This search covers 11 crystals that contain silicon. The aim is a minimum direct gap of 0.534 eV, with a tolerance of 0.100 eV, and the minimum direct gap is computed with LDA (VWN) in FLEUR for one candidate at a time. Before these calculations, the structures had already been relaxed with PBEsol.

The following table lists the mean atomic mass of each candidate, known before the search.

```
candidate,structure,mean atomic mass (u)
Si3Ge4Sn,P-43m,61.69
GeSiC2,R3m,31.18
Ge2SiN4,I-42d,32.77
Si3SnC4,Pmm2,31.38
SiC,zinc blende,20.05
HfSi5N8,I-4,30.78
Si3PbC4,Pmm2,42.44
Si5Ge3,P-43m,44.79
Si2GeSnO8,Immm,31.29
SiGe,Pmma,50.36
TiSiO4,Cmmm,23.32
```

Earlier results for crystals that contain silicon show that those with a higher mean atomic mass mostly have a smaller minimum direct gap. We use this to guide the choice of candidates.

The first candidate is Si3SnC4, and its minimum direct gap comes out as 1.260 eV. Since the value is too high, we picked Si3PbC4, which has a higher mean atomic mass of 42.44 u. The result is 1.173 eV. The target lies lower, so we went to a crystal with a higher mean atomic mass: SiGe, at 50.36 u, which gives 0.501 eV. This crystal is the one we were looking for, so the search stops here.